At which share of Cd replaced by Zn does the band gap of CdS (zinc blende) reach 2.554 eV, within 0.070 eV? Calculations with HSE06@PBE in GPAW are used to answer this. Relaxation of the crystal structures had been carried out with PBEsol before the present calculations. Calculations are available at 0, 25, 50, 75 and 100 % and at no other settings.

We begin at 0 %, where the calculation yields 2.035 eV. The first run was placed at one end of the range of settings, and its result came out too low. Only settings on one side are left to try, so the search moves to 50 %, which gives 2.519 eV. Since this falls within the tolerance, the search is complete.